The aim is a crystal with a formation energy of -0.71 eV/atom, within 0.06 eV/atom, chosen from 11 crystals that contain selenium. Candidates are calculated one by one with PBEsol in the unnamed plane-wave code. I already know the mean atomic mass of all candidates. Here it is:

```
candidate,structure,mean atomic mass (u)
Mg6Te5Se,C2/m,72
ZnCd3Te2Se2,P3m1,102
NaAgSe,P4/nmm,70
HgSe,rock salt,140
TaPbSe2,P-6m2,137
Sr2SeSO6,P-1,38
Li8Se3SO16,P1,21
ZnCdHgSe3,P3m1,103
In2CuBiSe2,I-4m2,110
In2AgBiSe2,I-4m2,117
MgCd3Se4,R-3m,85
```

For crystals that contain selenium, I know from earlier results that the formation energy mostly rises with the mean atomic mass. Where I need a higher formation energy, I pick a candidate whose mean atomic mass is higher.

I start with In2CuBiSe2, whose formation energy comes out at -0.18 eV/atom.

That is too high, so I turn to a crystal with a lower mean atomic mass: Mg6Te5Se, at 72 u. It gives -0.89 eV/atom.

Drawing a straight line through the two latest points, I expect the target at a mean atomic mass of about 82 u. I take MgCd3Se4, at 85 u, the nearest one left, and obtain -0.66 eV/atom.

This is close enough to the target of -0.71 eV/atom, so I stop here with this crystal after three runs.